Out of 13 crystals that contain calcium, which one has a formation energy of -0.46 eV/atom (within 0.10 eV/atom)? To find out, we calculated the formation energy for the candidates one after the other, using MACE-MPA-0 in MACE 0.3.16.

We start from the volumes per atom of the candidates, which were calculated before:

| candidate | structure | volume per atom (Å³) |
|---|---|---|
| CaZn2HgS4 | P3m1 | 24.49 |
| Ba2CaTi4PbO12 | I4/mmm | 12.64 |
| SrCaPI | Pmm2 | 43.13 |
| BaSr2Ca3Hg4 | Pm | 34.81 |
| CaPd2Si2 | I4/mmm | 17.71 |
| BaCaC2O6 | R-3m | 14.67 |
| Ca2ScTaO6 | I4/m | 12.74 |
| Ca2TiPtO6 | I4/m | 11.81 |
| CaLi2 | I4/mmm | 27.68 |
| CaFe2AsP | I4mm | 15.37 |
| CaGa2Si2 | I4/mmm | 20.18 |
| Ca2TiSnO6 | P4/mmm | 12.61 |
| Ca2InAuO4 | P4/mmm | 14.49 |

Earlier results for crystals that contain calcium show that those with a larger volume per atom mostly have a higher formation energy. We used this to guide which candidate to try.

First we calculated BaCaC2O6: -2.43 eV/atom. This is too low, so next we tried a crystal with a larger volume per atom: BaSr2Ca3Hg4, whose volume per atom is 34.81 Å³. It gives -0.44 eV/atom. This crystal fits the target of -0.46 eV/atom, and the search ends after two runs.